**Which biaxial strain in the (100) plane gives In2SbAs (P-4m2) the mean nearest-neighbour distance we want**

Using r2SCAN in VASP, we look for the biaxial strain in the (100) plane at which In2SbAs (P-4m2) reaches a mean nearest-neighbour distance of 2.6852 Å, allowing 0.0020 Å either way. The available settings are -2.25, -1.5, -0.75 and 0 %, and no others can be run.

We start at -1.5 % and get 2.6944 Å.

So far the result is too high. The physics helps here: stretching a crystal usually moves its atoms apart. Following that, we go to -2.25 %, which gives 2.6847 Å.

The target of 2.6852 Å is met within the tolerance, and the search ends here.

For reference, interpolation between the runs gives about -2.211 % for exactly 2.6852 Å.